A target maximum zone-centre phonon frequency without LO shift among crystals of space group C2/m

The question is which of 10 crystals of space group C2/m has a maximum zone-centre phonon frequency without LO shift of 1299.1 cm⁻¹, within 30.0 cm⁻¹. We calculate the maximum zone-centre phonon frequency without LO shift with r2SCAN+D3(BJ) in the unnamed code, one candidate at a time. We can start from what earlier calculations tell us, namely the volume per atom of each candidate:

| candidate | volume per atom (Å³) |
|---|---|
| BiI | 40.889 |
| MgAs2O6 | 12.048 |
| KSn2BiO6 | 17.829 |
| Sc2Se3 | 23.854 |
| BiCl | 31.407 |
| LiAsI4 | 33.399 |
| MgP2O6 | 10.950 |
| MgSb2O6 | 12.171 |
| Ba2LaNbO6 | 16.042 |
| GaSe | 24.709 |

We can lean on what is known for crystals of space group C2/m. There, those with a larger volume per atom have mostly shown a lower maximum zone-centre phonon frequency without LO shift, and this guides the choice.

The first candidate is GaSe, which gives 313.4 cm⁻¹.

The result is below the target, so we pick a crystal with a smaller volume per atom, namely MgP2O6 at 10.950 Å³, and get 1279.0 cm⁻¹.

So this crystal is the match, and the search ends after two runs.